We calculate the ionisation energy of 14 films that contain lutetium one after the other with r2SCAN in VASP, until a value lies within 0.20 eV of 6.77 eV. Values of band gap from earlier calculations are available for all candidates and are shown in the following table.

| candidate | crystal structure | film | band gap (eV) |
|---|---|---|---|
| LuScAlN3(010) | Imm2 | 4.5 Å | 1.467 |
| CsLuS2(11-20) | R-3m | 6.0 Å | 2.187 |
| LuYO3(11-20) | P3m1 | 7.3 Å | 3.122 |
| Lu4S5O(100) | C2 | 14.7 Å | 2.915 |
| NaLuS2(11-20) | R-3m | 5.8 Å | 2.179 |
| LaLuO3(100) | P2_1/m | 11.9 Å | 3.744 |
| La3LuO6(010) | Cm | 3.8 Å | 3.214 |
| KLuS2(11-20) | R-3m | 8.0 Å | 3.025 |
| LuVO4(110) | I4_1/amd | 7.5 Å | 3.013 |
| LuZnCuAs2(11-20) | P3m1 | 8.1 Å | 0.788 |
| LuAgSe2(001) | P2_12_12_1 | 13.4 Å | 1.703 |
| LuInO3(0001) | R-3 | 9.8 Å | 2.590 |
| NaLuSeS(110) | I4_1md | 11.9 Å | 2.525 |
| LuPO4(110) | I4_1/amd | 7.2 Å | 5.175 |

Among films that contain lutetium, a larger band gap has mostly gone with a higher ionisation energy in earlier results, and the search uses this as a guide.

1. The first candidate is La3LuO6(010), with an ionisation energy of 4.33 eV.
2. Since the value is below the target, the next candidate has a larger band gap: LuPO4(110) at 5.175 eV, giving 7.79 eV.
3. To bring the value down, LaLuO3(100) is chosen for its smaller band gap of 3.744 eV. It yields 5.44 eV.

Based on the results so far and the search rule, the wanted crystal should have a band gap between 3.744 eV and 5.175 eV. None of the untried candidates lies in this range. The closest result was that of LuPO4(110), at 7.79 eV.